# Finding the share of Te replaced by Se at which CdCu2SiTe4 (Aem2) attains a chosen formation energy

The aim here is to find at which share of Te replaced by Se the formation energy of CdCu2SiTe4 (Aem2) comes to -0.1788 eV/atom, within 0.0100 eV/atom. I answer this with PBEsol calculations in the unnamed plane-wave code. Calculations can be carried out only at the following settings: 0, 12.5, 62.5, 87.5 and 100 %.

The first run, at 100 %, gave -0.2716 eV/atom. My first run, at an end of the range of settings, fell short of the target. With every remaining setting on one side of it, I continued with 87.5 % and obtained -0.2413 eV/atom. A linear estimate from the last two runs places the target near 62 %. I therefore ran at 62.5 %, the closest setting available, and obtained -0.1802 eV/atom. This is close enough to -0.1788 eV/atom to fall within the tolerance, so no further runs were needed.